For Cs2InAuBr6 (Fm-3m), which pressure gives a lattice parameter a of 10.962 Å, within 0.010 Å? We answer this with calculations in CP2K 2026.2, using rev-vdW-DF2. A run may be requested at 0, 0.5, 1 and 2 GPa, but not at any other setting.

Starting at 0 GPa, we obtain 11.070 Å. The value so far is too high. Since pressure usually shortens the lattice parameters, the next setting to try is 0.5 GPa, which gives 11.012 Å. A straight line through the last two runs reaches the target at about 0.93 GPa. The nearest available setting is 1 GPa, which gives 10.957 Å. That is close enough to the target to count, and the search ends here.

All of the runs set out above are collected in the following table, in the order in which they were made.

| pressure (GPa) | a (Å) |
|---|---|
| 0 | 11.070 |
| 0.5 | 11.012 |
| 1 | 10.957 |